Search among 13 films that contain oxygen for one with an electron affinity of 4.16 eV, with a tolerance of 0.10 eV. The electron affinity of each candidate is calculated in turn, with PBE in GPAW 26.7.0. The geometries used here come from an earlier relaxation with PBEsol.

Previous calculations give these band gaps for the candidates.

\begin{tabular}{lrrr}
\hline
candidate & crystal structure & film & band gap (eV) \\
\hline
Zr4HfO10(101) & I4/m & 8.5 Å & 3.8 \\
BaLa2HfO6(001) & – & 9 Å, La at the surface & 2.9 \\
CdGeSnO4(010) & – & 10 Å, Ge at the surface & 1.5 \\
Ta2O5(010) & Cmmm & 6.5 Å & 1.7 \\
Si2N2O(110) & Cmc2\_1 & 9.4 Å & 3.7 \\
SnO2(001) & rutile & 6.4 Å & 0.9 \\
Hf2SO3(001) & – & 10 Å, S at the surface & 2.5 \\
Bi2SeO2(101) & I4/mmm & 11.1 Å & 1.4 \\
CdSO4(100) & Pmn2\_1 & 9.8 Å & 2.9 \\
NbNO(100) & I4\_1md & 7.8 Å & 1.5 \\
TiO2(11-20) & P6\_222 & 6.7 Å & 2.7 \\
TaPO5(100) & – & 10 Å, O at the surface & 2.3 \\
Li2GeO3(110) & Cmc2\_1 & 9.5 Å & 3.6 \\
\hline
\end{tabular}

Earlier results for films that contain oxygen show that those with a larger band gap mostly have a smaller electron affinity. This guides the choice among the candidates.

The search starts with Zr4HfO10(101), whose electron affinity comes out at 2.65 eV. The result lies below the target, so the search moves to a smaller band gap. TiO2(11-20), at 2.7 eV, gives 4.16 eV. This is the crystal we were looking for, so the search stops here.